The task is to identify which of 12 oxygen vacancies has a defect formation energy of 5.26 eV, within 0.10 eV. The defect formation energy is calculated with PBEsol in VASP, one candidate at a time. The candidates and their maximum shift of a host atom, as known from earlier calculations, are given in the table below.

| candidate | crystal structure | defect | max. shift of a host atom (Å) |
|---|---|---|---|
| CdSb2O6 | P-31m | O vacancy, cell of 26 atoms | 0.1 |
| SnO | – | O vacancy, sheet, cell of 35 atoms | 0.3 |
| SiGeO4 | P2_1/c | O vacancy (next to 2 Ge and 1 Si), cell of 35 atoms | 0.4 |
| MgZn4Cd3O8 | P3m1 | O vacancy (next to 3 Cd and 1 Zn), cell of 31 atoms | 0.3 |
| Ca3SnO | Pm-3m | O vacancy, cell of 34 atoms | 0.1 |
| ZrHfSi2O8 | I-4m2 | O vacancy (site 2 of 2), cell of 35 atoms | 0.3 |
| LaAlO3 | Imma | O vacancy (site 1 of 2), cell of 39 atoms | 0.1 |
| Sr2ScVO6 | I4/m | O vacancy (6-fold site), cell of 29 atoms | 0.5 |
| GeSnO4 | Pnc2 | O vacancy (next to 2 Ge and 1 Sn), cell of 23 atoms | 0.3 |
| TiSi3O8 | Cmmm | O vacancy (site 3 of 3), cell of 23 atoms | 0.1 |
| ZrHfNb2O8 | Pm | O vacancy (next to 3 Nb and 1 Zr), cell of 23 atoms | 0.2 |
| SiSn3O8 | Cmmm | O vacancy (next to 1 Si), cell of 23 atoms | 0.6 |

The choice of candidates is guided by earlier results for oxygen vacancies, in which a larger maximum shift of a host atom mostly accompanies a lower defect formation energy.

For the O vacancy in Sr2ScVO6, the first candidate, the defect formation energy comes out as 4.02 eV.

Since the result is too low, the search moves to a smaller maximum shift of a host atom. The candidate the O vacancy in SnO, whose maximum shift of a host atom is 0.3 Å, gives 4.09 eV.

This is too low, so a crystal with a smaller maximum shift of a host atom is taken next. The choice is the O vacancy in ZrHfNb2O8, with a maximum shift of a host atom of 0.2 Å, and it gives 5.20 eV.

The O vacancy in ZrHfNb2O8 meets the target with 5.20 eV, after three runs.